The candidates are 9 crystals that contain ruthenium. The goal is a longitudinal speed of sound of 5.355 km/s, within 0.050 km/s. Each candidate is calculated separately with MACE-MPA-0 in MACE 0.3.16. For all candidates, the mean atomic mass is known in advance. It is listed in the following table.

| candidate | mean atomic mass (u) |
|---|---|
| TiAlNiRu (P4mm) | 58.65 |
| Ru4WMo3 (P-6m2) | 109.50 |
| ZnNiRu2 (P4/mmm) | 81.55 |
| Ru2SiGe (P4/mmm) | 75.71 |
| Ba2TiRuO6 (C2/m) | 51.96 |
| CoNiRuSi6 (I4mm) | 43.02 |
| HfRu2Sn (Heusler) | 124.83 |
| Co2PdRuSi8 (P4/mmm) | 45.84 |
| Al2CoRu (P4mm) | 53.49 |

For crystals that contain ruthenium, earlier results show a trend. Where the mean atomic mass is higher, the longitudinal speed of sound is mostly lower. The choice of candidates follows this trend. The search starts with Al2CoRu. The result is 6.965 km/s. The target is lower than this result. The next choice is HfRu2Sn, whose mean atomic mass is higher, at 124.83 u. It gives 5.372 km/s. This crystal is the one that was looked for. The search ends here.